At which biaxial strain in the (110) plane does the volume per atom of Be4AlCu (F-43m) reach 9.397 Å³, within 0.020 Å³? You answer this with CHGNet 0.3.0 calculations in the chgnet package. You can run the calculation only at -4.5, -3, -1.5 and 0 %.

At 0 %, the first calculation yields 9.657 Å³. The current value is too high. From physics we know that stretching a crystal usually gives it more volume, so -1.5 % is the sensible next choice. It yields 9.533 Å³. The last two runs, joined by a straight line, suggest about -3.1 %. The closest available choice is -3 %, and it yields 9.397 Å³. With this result the search is complete.

For reference, the table below repeats each run from this section in the order in which it was performed.

```
strain (%)  volume per atom (Å³)
0                          9.657
-1.5                       9.533
-3                         9.397
```